## Finding the strain along the line at right angles to a shortest lattice vector under uniaxial stress that gives MoTeSe (single layer) a chosen minimum direct gap

We seek the strain along the line at right angles to a shortest lattice vector under uniaxial stress at which MoTeSe (single layer) has a minimum direct gap of 1.55 eV, to within 0.01 eV. The answer comes from HSE06@PBE calculations run in GPAW 26.7.0. The atomic positions and cell shapes had been optimised with PBE in advance. Calculations are available only at -1.2, 0, +1.2 and +2.4 %.

A first run at 0 % gives 1.60 eV. Since the value is too high and one run gives no trend, a further run follows at -1.2 %. It gives 1.65 eV.

A straight line through the last two runs reaches the target at about +1.2 %. The nearest available setting is +1.2 %, which gives 1.55 eV. This result is within the tolerance. No further run is needed.